**Adjustment of biaxial strain in the (001) plane to meet a density specification for NbAs (I4_1md)**

Target: a density of 8.00 g/cm³ for NbAs (I4_1md), within 0.02 g/cm³. The setting varied is biaxial strain in the (001) plane, and the density is calculated with PBE using CP2K 2026.2. Only the following settings can be checked: -2.4, -1.2, 0, +1.2 and +2.4 %.

The first run, at 0 %, gives 7.82 g/cm³.

At this stage the value is too low. Given that stretching a crystal usually lowers its density, -2.4 % is the setting to try. It returns 7.99 g/cm³.

The result meets the target (8.00 g/cm³) within tolerance. Search complete.